The task is to find, among 12 point defects in crystals that contain phosphorus, one with a change in volume per atom of -2.87 % within 0.20 %. Candidates are calculated one by one with PBE+D3 in CP2K. The distance to the site's neighbours of each candidate is known from earlier calculations and is listed below.

| candidate | crystal structure | defect | mean distance to neighbours (Å) |
|---|---|---|---|
| Al4As3P | Pmm2 | Sn-doped, cell of 32 atoms | 2.618 |
| Al2GaAsP2 | P3m1 | Zn-doped, cell of 24 atoms | 2.427 |
| K4HgP2 | R-3m | Ba-doped, cell of 28 atoms | 3.677 |
| GaIn2P3 | P3m1 | Ge-doped, cell of 24 atoms | 2.423 |
| Al2AsP | R3m | Ga-doped, cell of 28 atoms | 2.431 |
| AlInSbP | R3m | Sn-doped, cell of 28 atoms | 2.719 |
| In2AsP | C222 | S-doped, +1% biaxial strain in the (110) plane, cell of 32 atoms | 2.679 |
| Al4AsP3 | Amm2 | C-doped, −1.2% biaxial strain in the (001) plane, cell of 32 atoms | 1.983 |
| Cd2PCl | R3m | S-doped, +2.4% biaxial strain in the (0001) plane, cell of 28 atoms | 2.594 |
| InBP2 | P-4m2 | Zn-doped, cell of 32 atoms | 2.356 |
| Ga2InAs2P | P3m1 | 25% Si | 2.413 |
| Ga2InAsP2 | P3m1 | 12.5% Si | 2.462 |

The search is guided by a trend seen in earlier results for point defects in crystals that contain phosphorus: where the distance to the site's neighbours is larger, the change in volume per atom is mostly larger as well.

First comes Ga2InAs2P with 25% Si. Its change in volume per atom is -0.69 %. To lower the result, a crystal with a smaller distance to the site's neighbours is taken: C-doped Al4AsP3 (1.983 Å). Its result is -2.75 %. Its result meets the target of -2.87 % within the tolerance, and the search among the crystals ends.